This search examines 12 crystals of three elements for a maximum zone-centre phonon frequency without LO shift of 710.9 cm⁻¹, with a tolerance of 30.0 cm⁻¹. Each candidate is calculated individually with PET-MAD-S 1.6, using UPET 0.3.1.

The mean atomic mass of each candidate is already known and is listed below.

```
candidate	structure	mean atomic mass (u)
Re2N3F3	C2	59
Ti3Nb2Al3	P6_3/mcm	51
B2PN	P3m1	17
GaBiN2	R-3m	77
Nb4CN3	P-3m1	53
HfNbGe2	P4/mmm	104
Ta2VW3	Cmmm	161
GaAgSn	R3m	99
Li6SiTe	Pmmm	25
InB2Sb3	Imm2	84
Mg4Te3S	P-4m2	64
HfTi2N3	I4/mmm	53
```

Since earlier results for crystals of three elements show a lower maximum zone-centre phonon frequency without LO shift mostly where the mean atomic mass is higher, the candidates are chosen with this in view.

The first candidate is GaBiN2, with a calculated maximum zone-centre phonon frequency without LO shift of 535.3 cm⁻¹.

The value is below the target. A lower mean atomic mass is therefore sought, and Nb4CN3 (53 u) is calculated next, giving 704.7 cm⁻¹.

This result matches the target within the tolerance, so the crystal is the one being looked for. The search required two runs.